Using PET-OMat-S in UPET 0.3.1, calculate the density of 13 crystals of space group P-42m one by one until one comes to 3.602 g/cm³ within 0.100 g/cm³. Known mean atomic mass for all candidates:

```
candidate    mean atomic mass (u)
ScAl2InN4                      34
Mg2CdCu3P4                     48
MgCd5As4                       89
Au8SO3                        138
AlGaIn2N4                      48
Al2GaInSb4                     91
B4BiSbAs2                      65
Mg3Cd3P4                       53
Cu2HgI4                       119
Mg5CdAs4                       53
SrLiAl2InP4                    43
Si5SnC2                        35
AlGa2AsN4                      37
```

For crystals of space group P-42m, a higher mean atomic mass has mostly gone with a higher density in earlier results. This guides the choice here.

First candidate: MgCd5As4, density 5.502 g/cm³.

Going to a lower mean atomic mass because the value is too high: B4BiSbAs2, mean atomic mass 65 u, result 6.506 g/cm³.

B4BiSbAs2 breaks the rule of thumb, moving away from the target. So the mean atomic mass does not settle the matter by itself. Carrying on. Result above target. Next candidate Si5SnC2, whose mean atomic mass of 35 u is lower. It gives 3.665 g/cm³.

This is the crystal sought (target 3.602 g/cm³). Search stopped after three runs.